Using the unnamed code with r2SCAN, runs for V3MoO8 (C2/m) at different values of biaxial strain in the (001) plane are made until the strain normal to the plane comes within 0.2 % of -1.7 %. Available settings for the runs: -1.5, -0.75, +0.75 and +1.5 %, and no others.

First run at -0.75 %: 0.9 %.

With the value too high and the fact that a crystal that is stretched in a plane usually gets thinner across it, +0.75 % is the next setting to run. It yields -0.9 %.

The target should fall at about +1.42 %, going by a straight line through the last two runs. +1.5 % is the nearest available choice and gives -1.8 %.

That is within tolerance, so the search stops here.

For reference, here are the runs above in the sequence they were carried out.

```
strain (%),normal strain (%)
-0.75,0.9
0.75,-0.9
1.5,-1.8
```